For SiGe (R-3m), the strain along [11-20] under uniaxial stress is sought at which the band gap equals 0.884 eV to within 0.010 eV. The runs use mBJ in VASP. Before these calculations, the structures were relaxed with PBEsol. Calculations can be done at 0, +1, +2 and +3 % and at no other setting.

The search begins at +3 %, with a result of 0.685 eV. A value that is too low at the outermost setting leaves a single direction open. The search therefore continues with +2 % and obtains 0.787 eV. The last two runs, joined by a straight line, point to about +1.0 %. At +1 %, the nearest setting available, the result is 0.884 eV. The result lies close enough to 0.884 eV, so the search stops after three runs.